The aim is to identify which of 15 crystals of four elements has a density of 5.23 g/cm³, to within 0.20 g/cm³. The density is calculated with r2SCAN+D3(BJ) in VASP 6.6.1, one candidate at a time.

Values of the mean atomic mass, available beforehand for every candidate, are collected in the table below.

```
candidate    structure  mean atomic mass (u)
BiSb3Te3Se3         Cm                   119
TeH4CN2       P2_12_12                    21
Nb2W2TeSe7          Pm                   103
AlGa4As4N        I-4m2                    62
W4As4IBr3           Pm                   117
W3MoTe4Se4          Cm                   123
TaWMo2S8          Imm2                    68
ScIn2Bi2As       P-6m2                   128
GaIn3Te2S2        P3m1                    92
B4AsPN2             P1                    22
AlB4Sb2N3           Cm                    36
NbWSe2S2            Pm                    83
Pt2Sn2SeS7          Cm                    78
ReWSe2S2          P3m1                    99
Na2La2AsCl5     I4/mmm                    58
```

Among crystals of four elements, a higher mean atomic mass has generally been found to accompany a higher density in earlier results. The selection of candidates is guided accordingly.

As the first candidate, W4As4IBr3 is calculated, yielding a density of 8.83 g/cm³.

This value is too high, so a crystal with a lower mean atomic mass is considered next: Na2La2AsCl5, whose mean atomic mass is 58 u. It gives 3.05 g/cm³.

A straight line through the last two results places the target at a mean atomic mass of about 80 u. Of the remaining candidates, Pt2Sn2SeS7 comes nearest, with 78 u, and it gives 5.94 g/cm³.

A linear estimate from the last two results puts the target near a mean atomic mass of 73 u. The closest remaining candidate is TaWMo2S8 (68 u), which yields 6.18 g/cm³.

This departs from the rule of thumb: the result for TaWMo2S8 lies further from the target, so factors other than the mean atomic mass must also play a part. Since the result exceeds the target, the next candidate is chosen with a lower mean atomic mass. This is AlGa4As4N, with a mean atomic mass of 62 u, and its calculation yields 5.19 g/cm³.

As this value is within the tolerance of the target, the search is concluded, and this crystal is the one sought.